The task is to find which of 12 crystals that contain calcium has a formation energy of −0.80 eV/atom, within 0.10 eV/atom. The formation energy is calculated for one candidate at a time, with PBEsol in VASP 6.6.1. Earlier calculations give the mean nearest-neighbour distance of each candidate. The table lists them.

```
candidate               mean nearest-neighbour distance (Å)
Ca3Nb4Pb3S16 (C2/m)                                  2.3795
CaTiCl5 (C2/c)                                       2.4263
Ba2SrCaZr4O12 (I4/mmm)                               2.2367
CaLi3 (Cu3Au type)                                   3.3477
CaZrO3 (P4mm)                                        2.0880
Ca3Ag3Sb2As (P-62m)                                  2.8689
Ca2ScTaO6 (Pmm2)                                     2.0194
Sr3CaAs2H2 (Fmmm)                                    2.6288
CaCu2 (I4/mmm)                                       2.6131
Ca2TiSnO6 (Fm-3m)                                    2.1031
CaNi2P2 (I4/mmm)                                     2.3986
CaIn (I4/mmm)                                        3.2465
```

Earlier results for crystals that contain calcium show a trend. Those with a larger mean nearest-neighbour distance mostly have a higher formation energy. This guides the choice. The rule applies only to crystals that contain calcium. The first candidate is CaIn. Its formation energy comes out at −0.51 eV/atom. The result is too high. Next comes Sr3CaAs2H2, with a smaller mean nearest-neighbour distance of 2.6288 Å. Its value is −0.87 eV/atom. The match is found. The search ends here, after two runs.